This section describes a search for the biaxial strain in the (0001) plane at which the calculated in-plane stress of FeNiPt (P3m1) equals 7.1 GPa within 0.8 GPa. All runs used PW91 as implemented in VASP. Runs are available at -2, -1, +1 and +2 % and at no other settings.

At -1 %, the calculated value is -4.4 GPa. Given that more stretching needs more tensile stress, and that the value found so far is too low, the search continues at +1 %. The result there is 3.8 GPa. The last two values, joined by a straight line, point to about +1.8 %. Since +2 % is the closest available setting, it was used next and gives 7.0 GPa. This lies within the tolerance, and the search ends here.